### Which biaxial strain in the (010) plane gives Zr2HfTiO8 (Cm) the wanted minimum direct gap

For Zr2HfTiO8 (Cm), we vary the biaxial strain in the (010) plane and calculate the minimum direct gap with r2SCAN in GPAW 26.7.0 until it meets 3.448 eV, within 0.004 eV. The search is limited to the settings -0.75, 0, +0.75 and +1.5 %.

Starting at 0 %, the calculation gives 3.501 eV. The value lies above the target. A single run gives no direction, so we try +0.75 % next and obtain 3.474 eV. A straight line through the last two runs reaches the target at about +1.47 %. The nearest available setting is +1.5 %, which gives 3.446 eV. That is within the tolerance, which ends the search after three runs.